## Adjustment of strain along [0001] under uniaxial stress to reach the required density of NbIr6W (P-6m2)

The task was to find the strain along [0001] under uniaxial stress at which the density of NbIr6W (P-6m2) reached 20.711 g/cm³, within 0.020 g/cm³. This was determined with PBEsol calculations in VASP. The calculations could be set up at -2, -1, 0, +1 and +2 % and at no other settings.

At 0 %, the initial run yielded 20.514 g/cm³. It was known that stretching a crystal usually lowers its density. As the current value was too low, the search moved to -2 %, which gave 20.715 g/cm³. The result met the target of 20.711 g/cm³ within the tolerance, so no further runs were made. The runs, interpolated, gave about -1.96 % as the setting for exactly 20.711 g/cm³.